Our goal was a Drude plasma energy of 5.16 eV, within 0.02 eV, for ZrRu (CsCl type). The question was which pressure gave this, and we found out by calculation with PBE in GPAW. We restricted ourselves to 0, 3, 6 and 12 GPa, because no calculations could be carried out at any other setting.

The first run, at 0 GPa, gave 4.71 eV. We had started at one end of the range, and the result there was already too low. Because no setting lay further out on that side, the search could only continue in the other direction. The next run used 6 GPa and returned 4.94 eV. A straight line through the last two runs reached the target at about 11.7 GPa. The nearest setting available was 12 GPa, which gave 5.17 eV. This was within the tolerance, so the search stopped here.